For HfVSe4 (single layer) we seek the biaxial strain in its plane that brings its work function to 5.599 eV, allowing a tolerance of 0.010 eV. The calculations are run with LDA in GPAW 26.7.0. The crystal structures had been relaxed beforehand with PBEsol. The settings at which a run can be made are 0, +1, +2 and +4 %, and none besides.

A first calculation at 0 % yields 5.499 eV. With the first run made at a limit of the range and its value too low, settings on only one side are left for consideration. +1 % is selected next. The result is 5.560 eV. The straight line through the last pair of points crosses the target at about +1.6 %, so the next run is at +2 %, the nearest setting. It yields 5.623 eV. Between +1 % and +2 % there are no further settings, and although their results straddle 5.599 eV, neither is close enough. We report +2 % as the closest, at 5.623 eV. Drawing a straight line between the two results, the target would be met at about +1.6 %.